Search over pressure for a target lattice parameter a of YSb (rock salt)

The aim is a lattice parameter a of 5.954 Å for YSb (rock salt), within 0.008 Å, and the pressure needed for it is determined by calculation (PBEsol, GPAW 26.7.0). Calculations can be carried out only at the following settings: 0, 2, 4 and 6 GPa.

A first run was made at 0 GPa, giving 6.107 Å.

Because pressure usually shortens the lattice parameters, a value that is too high indicates on which side the next setting should lie. The run is therefore made with 4 GPa. It gives 5.997 Å.

Drawing a straight line through the last two results gives about 5.6 GPa for the target. At 6 GPa, the nearest setting available, 5.951 Å was found.

The value is accepted, since it falls within the tolerance of the target. The search ends after three runs.